We want to find, among 10 crystals of two elements, one with a melting point of 1666.33 K, give or take 50.00 K. Candidates are calculated one after another with PBEsol in VASP. Melting points come from a machine-learned potential, with a correction to PBEsol. The table below lists the shear modulus for each candidate, taken from earlier calculations.

```
candidate     structure  shear modulus (GPa)
PtBi          NiAs type                   33
Rb2Se      antifluorite                    7
LaSi               Pnma                   42
TaRh3        Cu3Au type                  172
ZrRu          CsCl type                   85
BaTe          rock salt                   18
InP         zinc blende                   32
LiZn              Fd-3m                   30
CaHg          CsCl type                   23
ZrNi               Cmcm                   35
```

In earlier work on crystals of two elements, the melting point has generally been higher where the shear modulus is higher, so we pick candidates with that in mind.

The search begins with ZrRu, giving 2290.24 K.

The result is too high. Choosing a lower shear modulus, we take PtBi, whose shear modulus is 33 GPa, and get 1068.09 K.

The linear estimate from the last two results is a shear modulus of about 58 GPa. The closest remaining candidate is LaSi, at 42 GPa, which gives 1648.99 K.

This is the crystal we were looking for, so the search ends here.